SiGe (R-3m): band gap against biaxial strain in the (10-10) plane

We look for the biaxial strain in the (10-10) plane at which SiGe (R-3m) has a band gap of 0.29 eV. A deviation of up to 0.02 eV is accepted. Each run is a PBE calculation with GPAW 26.7.0. Runs can be done at 0, +1, +2 and +3 % and nowhere else. Any answer has to come from one of these settings.

The search begins at 0 %, with a result of 0.40 eV. Run one sat at the edge of the available settings. The value it gave was too high. So the search can only move one way from here. Next up is +1 %, which gives 0.29 eV. That is close enough to 0.29 eV. We stop after two runs.